Identification of a crystal with the required maximum zone-centre phonon frequency without LO shift among crystals that contain boron

Sought is the crystal among 12 crystals that contain boron with a maximum zone-centre phonon frequency without LO shift of 630 cm⁻¹, within 20 cm⁻¹. The maximum zone-centre phonon frequency without LO shift is calculated one candidate at a time with r2SCAN in the unnamed code.

For each candidate, the volume per atom from previous calculations is shown in the table below.

| candidate | structure | volume per atom (Å³) |
|---|---|---|
| GaB2As3 | P3m1 | 16.54 |
| LiAuB2C2 | P-3m1 | 10.88 |
| Al3B2AsP4 | R3m | 17.44 |
| LiPbBO4 | I-4 | 11.65 |
| LiAgB2O4 | I-4 | 8.51 |
| LaBO3 | Pnma | 12.40 |
| RuB2 | Pmmn | 8.96 |
| LiAgB2Te4 | I-4 | 23.87 |
| YAlBN3 | P3m1 | 11.25 |
| AlGaBN3 | P3m1 | 9.27 |
| MgB2 | P6/mmm | 9.55 |
| ThTiB4 | Cmmm | 11.43 |

Among crystals that contain boron, a larger volume per atom has mostly been found together with a lower maximum zone-centre phonon frequency without LO shift in earlier calculations, and the search is guided accordingly.

1. First, LiPbBO4 is calculated. Its maximum zone-centre phonon frequency without LO shift is 910 cm⁻¹.
2. Too high. A larger volume per atom is chosen next, that of Al3B2AsP4 (17.44 Å³), which yields 713 cm⁻¹.
3. This is too high, so a crystal with a larger volume per atom is taken next: LiAgB2Te4, with 23.87 Å³. It gives 528 cm⁻¹.

The search is recorded as unsuccessful after three runs. The volume per atom of the wanted crystal should lie between 17.44 Å³ and 23.87 Å³, as inferred from the results and the rule that guided the search. Among the untried candidates, none has a volume per atom in that range. Of the computed crystals, Al3B2AsP4 came closest, at 713 cm⁻¹.